**Which of the crystals of space group Imm2 that contain phosphorus has the wanted mean nearest-neighbour distance**

We look for a mean nearest-neighbour distance of 2.0951 Å, within 0.0080 Å, among 13 crystals of space group Imm2 that contain phosphorus. Each candidate gets its own PET-OMAD-S+D3(BJ) calculation in UPET. Each candidate's mean atomic mass is already available. The table shows it:

```json
[
  {"candidate": "Al2In5As6P", "mean atomic mass (u)": 79.18},
  {"candidate": "Ga3SbAsP", "mean atomic mass (u)": 72.80},
  {"candidate": "Al3SbAsP", "mean atomic mass (u)": 51.43},
  {"candidate": "Al3In2As4P", "mean atomic mass (u)": 64.12},
  {"candidate": "Ga3AsP2", "mean atomic mass (u)": 57.67},
  {"candidate": "In3SbAsP", "mean atomic mass (u)": 95.35},
  {"candidate": "Al2BP3", "mean atomic mass (u)": 26.28},
  {"candidate": "Al2InP3", "mean atomic mass (u)": 43.62},
  {"candidate": "Al5As2P3", "mean atomic mass (u)": 37.77},
  {"candidate": "Ga2In3AsP4", "mean atomic mass (u)": 68.27},
  {"candidate": "GaIn2AsP2", "mean atomic mass (u)": 72.71},
  {"candidate": "Al4GaP5", "mean atomic mass (u)": 33.25},
  {"candidate": "GaIn2P3", "mean atomic mass (u)": 65.38}
]
```

For crystals of space group Imm2 that contain phosphorus, mean atomic mass and mean nearest-neighbour distance mostly rise together in earlier results. A higher mean atomic mass thus points to a larger mean nearest-neighbour distance. This rule is limited to crystals of space group Imm2 that contain phosphorus. We start with Ga3SbAsP, which gives 2.4266 Å. Above target. We move to a lower mean atomic mass and calculate Al4GaP5, at 33.25 u. This gives 2.3443 Å. Too high. Next comes Al2BP3, whose mean atomic mass is lower at 26.28 u. Its result is 2.0959 Å. Its result meets the target of 2.0951 Å. This crystal is the answer.